The task is to find the pressure at which Na3Y3Se5S (Cm) has a lattice parameter a of 6.9918 Å, within 0.0070 Å, using PBEsol in the unnamed plane-wave code. Calculations are available only at the following settings: 0, 1, 2 and 4 GPa.

The first run, at 0 GPa, gives 7.0339 Å. It is known that pressure usually shortens the lattice parameters. As the value is too high, the search moves to 2 GPa and obtains 6.9571 Å. The last two runs, joined by a straight line, meet the target at about 1.1 GPa. The run at 1 GPa, the nearest available, gives 6.9936 Å. The target of 6.9918 Å is thus met within the tolerance, and the search stops here.